Using VASP with PBEsol, we search for the biaxial strain in its plane that brings the ionisation energy of Sb2Te3 (single layer) to 5.14 eV within 0.03 eV. The accessible settings are restricted to -3, -1.5, 0, +1.5 and +3 %.

We start at 0 % and obtain 4.96 eV.

With the result below the target and only one point available, a run at +3 % tests the direction. It returns 5.15 eV.

After two runs, +3 % satisfies the target with a value of 5.15 eV.